Tuning the volume per atom of InAs (zinc blende) by pressure

The question is at which pressure the volume per atom of InAs (zinc blende) reaches 27.5 Å³, to within 0.1 Å³. We answer it by calculation with PBEsol in Quantum ESPRESSO. We should keep in mind that runs can only be made at the following settings: 0, 1.5, 3 and 4.5 GPa.

At 0 GPa, the starting point, the result is 28.2 Å³.

The value so far is too high. Since pressure lowers the volume per atom, the next setting should lie on the side this indicates, and so we take 3 GPa, which gives 26.9 Å³.

A straight line through the last two runs reaches the target at about 1.6 GPa. The nearest available setting is 1.5 GPa, and it gives 27.5 Å³.

With this the target of 27.5 Å³ is reached within the tolerance, and the search ends after three runs.